Here the biaxial strain in the (001) plane is varied until the calculated volume per atom of AlPS4 (P-42c) lies within 0.030 Å³ of 23.305 Å³. All runs use PBE+D3(BJ) in CP2K 2026.2. The available settings are 0, +0.8, +1.6 and +2.4 %, and runs at any other setting are not possible.

The first run, at 0 %, gives 23.246 Å³. The value obtained so far is too low. Because stretching a crystal usually gives it more volume, the search moves to +0.8 %, which gives 23.376 Å³. The search ends without a setting that satisfies the tolerance. Its best result comes from 0 %, at 23.246 Å³. Since the target of 23.305 Å³ falls between the values for the adjacent settings 0 % and +0.8 %, a linear estimate between them puts the matching setting near +0.36 %.